Ionisation energy of CdO (wurtzite) versus thickness of a film with (10-10) faces: search for a target value

The aim is to find the thickness of a film with (10-10) faces at which the ionisation energy of CdO (wurtzite) reaches 5.935 eV, within 0.010 eV. Calculations with LDA in the unnamed code are used. Runs can be made at 6.2, 9.3, 12.4 and 15.5 Å and at no other settings.

The first run, at 6.2 Å, gives 6.213 eV. With the value of the first run too high at the extreme setting, the search can proceed in one direction only. It continues with 9.3 Å, giving 5.932 eV. The result meets the target of 5.935 eV within tolerance, so the search stops here, after two runs.